This search concerns CdTe (zinc blende): which share of Cd replaced by Mg gives a band gap of 0.798 eV, within 0.090 eV? Each run is a PBE+D3 calculation in SIESTA 5.4.2. All structures used here come from a prior relaxation with PBEsol. Only the settings 0, 25, 50, 75 and 100 % are available, so the search is limited to these values.

Run one is at 75 %. It gives 2.045 eV. That is too high. One run does not show which way to go, so a second run follows at 100 %. It gives 2.589 eV. A linear estimate based on the last two runs gives 18 %. Next is 25 %, the closest available setting, with a result of 1.252 eV. This moved in the right direction, though not far enough. The next run is further on, at 0 %, and gives 0.840 eV. This meets the target of 0.798 eV within the tolerance. The search is complete.